The aim is to find the biaxial strain in the (0001) plane that gives GaN (wurtzite) a basal-plane lattice thermal conductivity at 300 K of 243.4 W/(m K), to within 3.0 W/(m K). Runs with PBEsol in Quantum ESPRESSO 7.5 settle the question. Runs are available only at the following settings: -0.75, 0, +0.75 and +1.5 %.

The search starts at +0.75 %, which gives 207.9 W/(m K). Since the result lies below the target and one run says nothing about the trend, a second run is made at -0.75 %. It yields 244.5 W/(m K). That is within the tolerance, so the search ends here.